This section asks which of 12 films with (001) faces reaches an ionisation energy of 3.73 eV, to within 0.10 eV. Candidates are calculated one by one with LDA in SIESTA. The structures were not relaxed at the level used here. They were relaxed beforehand with PBE.

The band gap of each candidate is known from earlier calculations. The following table lists these values.

```
candidate,crystal structure,film,band gap (eV)
FeSiO3(001),C2/c,5.0 Å,0.300
Na2InCuP2(001),–,"7 Å, Na at the surface",0.172
ScInN2(001),–,"9 Å, In at the surface",0.346
NbNO(001),P2_1/c,5.1 Å,1.457
ScAlO3(001),Pnma,7.5 Å,3.572
Nb3N5(001),Cmcm,5.2 Å,0.383
Ag2SO4(001),Fddd,15.3 Å,1.148
ZrSO(001),P2_13,11.5 Å,1.821
ZrSiO4(001),I4_1/a,5.3 Å,3.920
Al4SiO8(001),C2/m,14.8 Å,2.434
OsS2(001),Pa-3,11.3 Å,0.329
Sc2InN3(001),Immm,19.4 Å,0.490
```

Among films with (001) faces, a larger band gap mostly goes with a higher ionisation energy, as earlier results show. The search uses this to choose the next candidate. Na2InCuP2(001) is calculated first. The result is 2.13 eV. Being below the target, this calls for a candidate with a larger band gap. NbNO(001), at 1.457 eV, gives 6.60 eV. A straight line through the last two points indicates a band gap of about 0.632 eV, and Sc2InN3(001), whose band gap of 0.490 eV is the nearest among the rest, returns 3.74 eV. This value is within the tolerance. The search thus ends after three runs with this crystal.